# Finding the pressure that gives Al5BP3N3 (Cm) its wanted mean nearest-neighbour distance

The task: find the pressure that gives Al5BP3N3 (Cm) a mean nearest-neighbour distance of 1.907 Å, within 0.002 Å. We use PBEsol in VASP. Only the settings 0, 3, 6 and 12 GPa are available for a run, and the search stays within them.

A first run at 3 GPa returns 1.936 Å.

The current result is too high. Since pressure usually brings the atoms closer together, the next run moves to 6 GPa, which gives 1.925 Å.

A linear estimate gives about 10.9 GPa. Since 12 GPa is the nearest available setting, we run it and get 1.906 Å.

This meets the target of 1.907 Å within the tolerance, after three runs in total.